The density of Ru2B3 (P6_3/mmc) is to be brought to 8.67 g/cm³, with a tolerance of 0.02 g/cm³, by varying the biaxial strain in the (10-10) plane. All values are obtained from LDA calculations in VASP. Only a limited set of settings is available for the calculations, namely -1, 0, +1 and +2 %.

A starting value of 8.56 g/cm³ is obtained at 0 %. The next setting is fixed by the observation that stretching a crystal usually lowers its density. As the present value is too low, the run is made at -1 %. It gives 8.66 g/cm³. The target of 8.67 g/cm³ is thus met within the tolerance, and the search is complete after two runs.